# Finding the biaxial strain in the (0001) plane that gives BN (P6_3/mmc) a wanted minimum direct gap

At which biaxial strain in the (0001) plane does the minimum direct gap of BN (P6_3/mmc) reach 4.90 eV, within 0.02 eV? We answer this with G0W0@PBE calculations in VASP. The structures themselves were relaxed with rev-vdW-DF2, not with the method used for the values. Keep in mind that runs can be done at -2, -1, 0, +1 and +2 % and nowhere in between.

At 0 %, the first result is 5.11 eV.

That is too high, and one run does not show which way to go, so we try -1 %. It gives 5.22 eV.

A straight line through the last two runs reaches the target at about +1.9 %. The nearest available setting is +2 %, which gives 4.90 eV.

This is within the tolerance, so the search stops here.

All runs described so far are collected in the following table in the order of calculation.

```
strain (%),minimum direct gap (eV)
0,5.11
-1,5.22
2,4.90
```